# A screen of crystals of space group P-6m2 for a target Debye temperature

This entry searches 10 crystals of space group P-6m2 for a Debye temperature of 422.6 K. A deviation of 10.0 K is accepted. Each candidate is calculated in turn with PET-OMat-S in UPET 0.3.1. The table below lists one value per candidate. That value is the volume per atom, taken from earlier calculations.

| candidate | volume per atom (Å³) |
|---|---|
| MgNi4Ge | 12.1 |
| InPd4Bi | 18.1 |
| ZrTa2N3 | 11.5 |
| Mn4Sb3As | 19.1 |
| Co3SiGe | 12.5 |
| CoNi4Cu5 | 11.2 |
| MnFe4CoPt2 | 12.8 |
| InNi2Cu | 15.5 |
| ZrNi6Si3Ge3 | 13.0 |
| MgTaHg6 | 21.6 |

Earlier results for crystals of space group P-6m2 show a trend. Those with a larger volume per atom mostly have a lower Debye temperature. This guides the choice of candidate.

For MnFe4CoPt2, the first candidate, the Debye temperature is 316.7 K. This is below the target. The next candidate should have a smaller volume per atom. The choice is CoNi4Cu5 (11.2 Å³), which gives 417.6 K. This is the crystal sought. The search stops after two runs.